For BiIO (P4/nmm), I searched for the biaxial strain in the (001) plane that sets its mean nearest-neighbour distance to 2.6833 Å, within 0.0010 Å, using PBE+D3(BJ) in VASP. The settings available to me were limited to -0.8, 0, +0.8 and +1.6 %.

At 0 %, the result is 2.6916 Å. So far the value was too high. It is well established that stretching a crystal usually moves its atoms apart, so the next setting to try was -0.8 %, and it gave 2.6835 Å. Since this is within the tolerance, there was no need for another run.